At what shear strain between [100] and [001] does the volume per atom of Fe5Ni4Pt (P4/mmm) come to 11.572 Å³, within 0.001 Å³? To answer this, we ran calculations with PET-OMat-S in UPET 0.3.1 at a sequence of settings. The calculations could only be carried out at 0, +1.8, +3.6 and +5.4 %, so the answer has to be read from these settings.

We began at +5.4 % and obtained 11.567 Å³.
Since the first result was too low and had come from a setting at the edge of the range, every remaining candidate lay on a single side of it. The search moved to +3.6 %, and this run gave 11.572 Å³.
Since this is within the tolerance, the search was complete.